Among 11 films that contain phosphorus, the one with an electron affinity of 4.9 eV, within 0.1 eV, is sought. The electron affinity is calculated for one candidate at a time with LDA in SIESTA. The crystal structures were relaxed beforehand with r2SCAN. The band gap of each candidate, known from earlier calculations, is listed in the following table.

| candidate | crystal structure | film | band gap (eV) |
|---|---|---|---|
| Al5SbAs3P(11-20) | R3m | 8.1 Å | 1.0 |
| AlGaPN(11-20) | P3m1 | 3.5 Å | 2.4 |
| Ga2In3As3P2(11-20) | R3m | 4.1 Å | 1.7 |
| In2AsP(11-20) | R3m | 8.4 Å | 1.1 |
| Ga3Sb2P(100) | Imm2 | 4.2 Å | 1.3 |
| GaIn2AsP2(010) | Cc | 6.2 Å | 0.5 |
| Ga5P4N(100) | Imm2 | 7.4 Å | 1.4 |
| GaP(11-20) | wurtzite | 7.7 Å | 1.7 |
| Ba2Sr2P2O(100) | I4/mmm | 4.8 Å | 1.5 |
| Al3GaInP5(11-20) | R3m | 3.9 Å | 2.1 |
| Al2PN(11-20) | P3m1 | 6.9 Å | 1.5 |

In earlier results for films that contain phosphorus, the band gap and the electron affinity mostly change in opposite directions. This relation, limited to films that contain phosphorus, served as a guide in the search.

1. For Al3GaInP5(11-20), the first candidate, the electron affinity is calculated to be 3.7 eV.
2. Since the value is too low, the search moves to a smaller band gap. For Ba2Sr2P2O(100), with 1.5 eV, 0.3 eV is obtained.
3. The result for Ba2Sr2P2O(100) moved away from the target, contrary to the rule of thumb, so the band gap alone does not determine the outcome. The search is continued. As the value falls short of the target, a candidate with a smaller band gap is chosen, namely GaIn2AsP2(010) (0.5 eV), which yields 4.8 eV.

As this value lies within the tolerance of the target, the search among the crystals was concluded with this candidate.